For CdGeP2 (I-42d), the biaxial strain in the (110) plane is varied until the calculated density equals 4.576 g/cm³ within 0.007 g/cm³. All runs use PBEsol in GPAW 26.7.0. Calculations are available only at the settings 0, +0.8, +1.6 and +2.4 %.

The search begins at 0 %, where the result is 4.626 g/cm³. The value so far is too high. Since stretching a crystal usually lowers its density, the next run used +1.6 %, which gave 4.529 g/cm³. The last two results, joined by a straight line, point to about +0.82 %. Since the nearest available setting is +0.8 %, the next run is made there. It gives 4.578 g/cm³. This is close enough to the target of 4.576 g/cm³, and the search stops.